Among 11 crystals of space group Fm-3m, which one has an electron–phonon coupling constant of 0.44 (within 0.02)? We compute candidates singly with r2SCAN in the unnamed plane-wave code.

The table below lists the Fermi velocity for each candidate, taken from earlier calculations.

```
candidate  mean Fermi velocity (×10⁵ m/s)
Nb3W                                6.072
LaMg3                               6.137
Nb3Ru                               5.349
NbMo3                               7.091
V3W                                 4.451
SrMg3                               5.752
TaMo3                               7.221
Ta3W                                6.442
YMg3                                6.820
Nb3Mo                               5.895
CaMg3                               6.757
```

Among crystals of space group Fm-3m, a higher Fermi velocity mostly goes with a smaller electron–phonon coupling constant, according to earlier results. This guides our choice of candidates.

A first calculation for CaMg3 yields 0.28. The value lies below the target, so the next candidate has a lower Fermi velocity: LaMg3 at 6.137 ×10⁵ m/s, giving 0.28. Since the value is too low, we choose Nb3Ru, with a lower Fermi velocity of 5.349 ×10⁵ m/s, and obtain 0.30. We need a lower Fermi velocity and take V3W, with 4.451 ×10⁵ m/s. It returns 0.86. The search uses four runs in total. Its results and its guiding rule narrow the Fermi velocity down to the range between 4.451 ×10⁵ m/s and 5.349 ×10⁵ m/s. The list of untried candidates contains nothing in that range, so we end the search with Nb3Ru as the closest case, at 0.30.